## Reaching a target volume per atom in TiW6 (Fmmm) by adjusting the biaxial strain in the (001) plane

At what biaxial strain in the (001) plane does the volume per atom of TiW6 (Fmmm) come to 16.191 Å³, within 0.050 Å³? Calculations with EAM in LAMMPS 22 Jul 2025 answer this. The available settings are limited to -1.2, 0, +1.2 and +2.4 %.

Starting at 0 %, the result is 16.089 Å³. Our current value is too low, and stretching a crystal usually gives it more volume. The search therefore moves to +2.4 %, which gives 16.569 Å³. At 0 % we are on one side of the target and at +2.4 % on the other. A run at +1.2 %, between the two, gives 16.330 Å³. Here the search finds no suitable setting. Neighbours 0 % and +1.2 % give results on either side of 16.191 Å³, and both are outside the tolerance. The best we can do is 0 %, at 16.089 Å³. Interpolating in a straight line between the two results, the target would be reached at about +0.5 %.